The question addressed here is what biaxial strain in the (001) plane gives Ge4Te3Se (Pmc2_1) a volume per atom of 25.55 Å³, allowing a deviation of 0.10 Å³. It is answered by calculations with r2SCAN+rVV10 in VASP. Results can be obtained at -1.5, 0, +1.5 and +3 %, but not at intermediate or further settings.

The first run, at 0 %, gives 26.30 Å³.

The result up to this point is too high. Given that stretching a crystal usually gives it more volume, the setting −1.5 % is taken next, and it gives 25.49 Å³.

The result is within the tolerance, so no further runs are needed. The search required two runs in total.

If the results are interpolated, the exact value of 25.55 Å³ is expected at about −1.39 %.